### Searching crystals of space group P4/mmm that contain molybdenum for a crystal with a given mean nearest-neighbour distance

Target: a mean nearest-neighbour distance of 2.7899 Å, within 0.0040 Å, among 12 crystals of space group P4/mmm that contain molybdenum. Each candidate is calculated with EAM in LAMMPS, one after the other. The table below gives the known mean atomic mass for every candidate.

| candidate | mean atomic mass (u) |
|---|---|
| Ta3WMo2 | 153 |
| CoMo3 | 87 |
| TaW2Mo | 161 |
| TiTaW2Mo4 | 123 |
| Ta4WMo5 | 139 |
| Ta5W4Mo | 174 |
| Ta3Mo | 160 |
| Co6WMo | 79 |
| Ta4Co2WMo | 140 |
| WMo5 | 111 |
| WMo | 140 |
| TaMo5 | 110 |

Among crystals of space group P4/mmm that contain molybdenum, a higher mean atomic mass mostly goes with a larger mean nearest-neighbour distance, according to earlier results. This guides the choice of candidates.

For WMo5, the first candidate, the result is 2.7307 Å.

The result is too low, so the next candidate has a higher mean atomic mass: Ta4Co2WMo, with 140 u. It gives 2.7435 Å.

The result lies below the target. Next is Ta3Mo, whose mean atomic mass of 160 u is higher, and the calculation gives 2.8222 Å.

A straight line through the last two results puts the target at a mean atomic mass of about 152 u. Of the remaining candidates, Ta3WMo2 comes nearest, at 153 u, and gives 2.7904 Å.

The result is close enough to the target, and the search stops at this crystal.